## Searching films with (11-20) faces that contain carbon for a given ionisation energy

Search among 8 films with (11-20) faces that contain carbon for an ionisation energy of 3.9 eV, within 0.1 eV. Each ionisation energy is calculated separately, with LDA in SIESTA. Structures: relaxed first with PBEsol, a separate method.

Below is the band gap for each candidate, taken from earlier calculations.

```
candidate,crystal structure,film,band gap (eV)
Si5Ge4C(11-20),R3m,3.8 Å,0.59
Si3Ge2C(11-20),P3m1,3.6 Å,0.53
Cs4CuRhC4(11-20),P-3m1,11.2 Å,0.97
TiSiC2(11-20),R3m,9.5 Å,0.72
Al2TeC(11-20),R3m,9.0 Å,0.41
HfSiC2(11-20),R3m,6.6 Å,0.76
Si3SnC4(11-20),P3m1,6.4 Å,0.70
AlInTeC(11-20),R3m,5.8 Å,0.30
```

The choice rests on earlier results for films with (11-20) faces that contain carbon. In these, the ionisation energy mostly falls as the band gap rises. First candidate: Si5Ge4C(11-20), giving 5.2 eV. Since the result is too high, the next candidate has a larger band gap. This is HfSiC2(11-20), with 0.76 eV. Its result: 3.9 eV. That is close enough to 3.9 eV. This crystal is the answer.